At which biaxial strain in the (111) plane does the strain normal to the plane of Si (diamond) come to 0.678 %, within a tolerance of 0.200 %? Calculations with spline MEAM, carried out in LAMMPS, are used to answer this. Runs were possible at -2.4, -1.2, +1.2 and +2.4 % only, and the discussion below is confined to these settings.

The first calculation, at -2.4 %, gives 1.573 %.

At -1.2 %, the calculation gives 0.789 %. This setting was selected because the preceding value was too high and because a crystal that is stretched in a plane usually gets thinner across it.

With this result, the target of 0.678 % is met within the tolerance, and the search concludes after two runs.